The aim is to find the biaxial strain in the (001) plane at which Ta2O5 (C2/c) attains a minimum direct gap of 3.894 eV, to within 0.006 eV. Calculations with r2SCAN in the unnamed code provide the answer. Runs are available at -1.5, -1, -0.5 and 0 % and at no other settings.

We begin at 0 % and obtain 3.849 eV. Because the opening run already sits at the end of the range and falls short of the target, the search can only continue in one direction. The next run uses −1 % and yields 3.946 eV. The linear estimate from the last two runs points to about −0.46 %. We run the nearest available setting, −0.5 %, and obtain 3.892 eV. This meets the target of 3.894 eV within the tolerance, so no further runs are needed.